## Screening crystals of space group Cm for a target bulk modulus

Which of 15 crystals of space group Cm has a bulk modulus of 65.16 GPa, within 5.00 GPa? The bulk modulus is calculated with SevenNet-l3i5 in SevenNet for one candidate at a time. Earlier calculations give the following values of volume per atom for the candidates.

```
candidate      volume per atom (Å³)
NaLiY2Se4                     24.70
BaPbSO5                       17.82
Zn2GaIn3O8                    12.85
TaReAs3                       18.00
Y3Sc2InN6                     13.52
In5As4N                       26.10
Ga6PN5                        12.86
Al5CuIr                       15.08
WSiGe                         14.50
Al2GaBAs4                     21.09
NaLiY2S4                      21.72
TaNbV2P4                      14.94
Co3Ni3Sn4Te3S                 18.95
In5SbAs4                      30.93
RuTeS                         20.71
```

Among crystals of space group Cm, a larger volume per atom mostly goes with a lower bulk modulus, according to earlier results. The search uses this.

The search begins with In5As4N, which gives 50.71 GPa.

Below target. NaLiY2Se4, whose volume per atom is smaller at 24.70 Å³, gives 38.92 GPa.

For NaLiY2Se4 the result moved the wrong way. This shows that volume per atom alone does not determine the outcome. The search continues. Since the result is too low, the next candidate has a smaller volume per atom. It is NaLiY2S4, whose volume per atom is 21.72 Å³. The calculation gives 45.98 GPa.

Linear estimate: target at volume per atom ≈ 13.62 Å³. The closest remaining candidate, Y3Sc2InN6 at 13.52 Å³, gives 164.10 GPa.

From a straight line through the last two points, the target corresponds to a volume per atom of about 20.39 Å³. RuTeS, at 20.71 Å³, comes nearest among those left and yields 82.41 GPa.

A straight line through the last two results puts the target at a volume per atom of about 22.23 Å³. Nearest among those left: Al2GaBAs4 (21.09 Å³), giving 65.09 GPa.

This crystal is the one sought. Search complete.